**Matching a required shear modulus within crystals of space group P3m1**

Among 15 crystals of space group P3m1, one with a shear modulus of 91 GPa (tolerance 4 GPa) is sought. The shear modulus is calculated candidate by candidate using PET-MAD-S 1.6 in UPET.

For reference, the table below lists the volume per atom of every candidate from previous calculations.

```
candidate	volume per atom (Å³)
HfTiAsC	14.564
TiNbCN	10.789
KNa3Au8	21.029
GaInSb2	31.994
MgCd7Se2S6	25.825
Cu2SeS	18.586
HfTiNbN3	10.699
ZrZnN2	12.236
GaIn2As3	26.590
Mg4TeS3	25.100
Na3Li3Bi2	26.017
MgCd5Se3S3	26.575
TiAl2Cu	15.063
Al3Ga3Sb5P	27.614
Al3B3Sb5P	22.022
```

The choice is guided by earlier results for crystals of space group P3m1: in these, the shear modulus is mostly lower where the volume per atom is larger. The search starts with KNa3Au8, which gives 25 GPa. The value is below the target. The next candidate has a smaller volume per atom: HfTiNbN3, at 10.699 Å³, which gives 127 GPa. On a linear estimate, the target corresponds to a volume per atom near 14.345 Å³. Among the remaining crystals HfTiAsC is closest, at 14.564 Å³, and its result is 82 GPa. The result falls short of the target, so a crystal with a smaller volume per atom is needed. ZrZnN2, with 12.236 Å³, gives 90 GPa. This is the crystal being sought, so the search ends here.